The question here is which of 8 films with (110) faces reaches a maximum atomic spin moment of 0.682 μB, give or take 0.090 μB. We calculated the maximum atomic spin moment one candidate at a time, using revPBE in FLEUR MaX-R8.1. For the crystal structures we relied on a previous relaxation done with PBEsol.

Earlier calculations give us the density of states near the Fermi level of each candidate, listed in the following table.

```
candidate         crystal structure                     film  DOS within 0.2 eV of the Fermi level (states/eV per atom)
Fe2CoPd(110)                 P4/mmm                    7.6 Å                                                       0.87
NiRh4(110)                        –  13 Å, Ni at the surface                                                       1.53
FeCo2Ge(110)                Heusler                    8.0 Å                                                       0.53
Ga2Fe3Ru3(110)                    –   8 Å, Ru at the surface                                                       0.96
GaFe3(110)                        –   8 Å, Fe at the surface                                                       0.91
Co(110)                         fcc                    8.6 Å                                                       1.09
Ti6Zn2HgSn3(110)                  –   7 Å, Zn at the surface                                                       0.86
Al2FeNi3(110)                     –  12 Å, Fe at the surface                                                       0.63
```

For films with (110) faces, a higher density of states near the Fermi level usually goes along with a smaller maximum atomic spin moment, based on earlier results. This helped us choose the next candidate. The first candidate is Fe2CoPd(110), and its maximum atomic spin moment comes out as 2.997 μB. Since this is too high, the next candidate should have a higher density of states near the Fermi level. We chose Co(110) (1.09 states/eV per atom) and got 1.879 μB. The value is above the target, so we picked NiRh4(110), which has a higher density of states near the Fermi level (1.53 states/eV per atom). Its result is 0.597 μB. So this is the crystal we were looking for.